The volume per atom of Ni2SiGe (Pmn2_1) is calculated at several values of biaxial strain in the (010) plane with vdW-DF-C09 in SIESTA, until it reaches 12.943 Å³ to within 0.020 Å³. The settings open to calculation are limited to -2, -1, 0, +1 and +2 %.

At -1 %, the first calculation gives 12.597 Å³. At this stage the result is too low. It is known that stretching a crystal usually gives it more volume, so the search moved to 0 %, which gave 12.689 Å³. A straight line through the last two runs reaches the target at about +2.8 %. The nearest available setting is +2 %, which gives 12.952 Å³. The result is within the tolerance, and no further runs are needed.